To find which of 11 crystals of four elements reaches a formation energy of -2.5294 eV/atom within 0.0900 eV/atom, the formation energy is calculated for one candidate after another with PBE in GPAW 26.7.0. The table lists the mean nearest-neighbour distance of every candidate, taken from earlier calculations.

<table>
<tr><th>candidate</th><th>structure</th><th>mean nearest-neighbour distance (Å)</th></tr>
<tr><td>Cs2GePbI6</td><td>P4/mmm</td><td>3.307</td></tr>
<tr><td>In2Cu2Te3S</td><td>C2</td><td>2.493</td></tr>
<tr><td>ZrTiGe2O6</td><td>P4/mmm</td><td>2.115</td></tr>
<tr><td>ScAlBi2O6</td><td>R3</td><td>2.034</td></tr>
<tr><td>KCuTeN2</td><td>P-4m2</td><td>2.358</td></tr>
<tr><td>ZrTi2PbS6</td><td>P4/mmm</td><td>2.540</td></tr>
<tr><td>ZnSnAsP</td><td>R3m</td><td>2.488</td></tr>
<tr><td>MgSn2PbO6</td><td>R3</td><td>2.123</td></tr>
<tr><td>K2SnI3Br3</td><td>Fmm2</td><td>3.008</td></tr>
<tr><td>Ti2NbWO8</td><td>Imm2</td><td>1.988</td></tr>
<tr><td>Sr2VSbO6</td><td>P4/mmm</td><td>2.147</td></tr>
</table>

Earlier results for crystals of four elements show that those with a larger mean nearest-neighbour distance mostly have a higher formation energy. This guides the choice. The first candidate is MgSn2PbO6, with a calculated formation energy of -1.6904 eV/atom. This is too high, so the next candidate has a smaller mean nearest-neighbour distance: Ti2NbWO8, with 1.988 Å. It gives -2.5786 eV/atom. This is the crystal that was looked for, after two runs.